## Finding a target volume per atom among crystals of space group R3c

Among 10 crystals of space group R3c, we looked for one with a volume per atom of 36.24 Å³, within 1.00 Å³. The volume per atom was calculated with PET-MAD-S 1.6 in UPET, candidate by candidate. For each candidate, the mean atomic mass was known in advance. The table gives it.

| candidate | mean atomic mass (u) |
|---|---|
| AlGaO3 | 28.9 |
| SrHgBr3 | 105.6 |
| ZnSiO3 | 28.3 |
| ZnGeO3 | 37.2 |
| CaHgBr3 | 96.1 |
| AlInS3 | 47.6 |
| ScAlO3 | 24.0 |
| ZnSnO3 | 46.4 |
| HfZnO3 | 58.4 |
| ScInO3 | 41.6 |

For crystals of space group R3c, earlier data linked mean atomic mass and volume per atom. A higher mean atomic mass mostly came with a larger volume per atom. That guided which candidate we tried.

First came HfZnO3. Its volume per atom was 11.55 Å³. The result was below the target. We chose SrHgBr3, whose mean atomic mass was higher at 105.6 u. It gave 35.81 Å³. That was within the tolerance, so this crystal was the one sought. No more crystals were tried.